For Li2Te (antifluorite), the pressure is varied until the volume per atom is within 0.2 Å³ of 21.9 Å³. All runs use PBEsol in Quantum ESPRESSO 7.5. Runs exist for 0, 1.5, 3 and 4.5 GPa only. Other settings are not covered.

A first calculation at 0 GPa gives 22.3 Å³.

Value so far: too high. Physically, pressure lowers the volume per atom. The search therefore moves to 3 GPa, with the result 20.4 Å³.

The target falls between the values obtained at 0 GPa and 3 GPa, so the next run is at 1.5 GPa. Result: 21.3 Å³.

The target 21.9 Å³ is bracketed but not met. The results for 0 GPa and 1.5 GPa, two neighbouring settings, both miss the tolerance. 0 GPa is the closer of the two, with 22.3 Å³. A linear fit through both results meets 21.9 Å³ at about 0.6 GPa.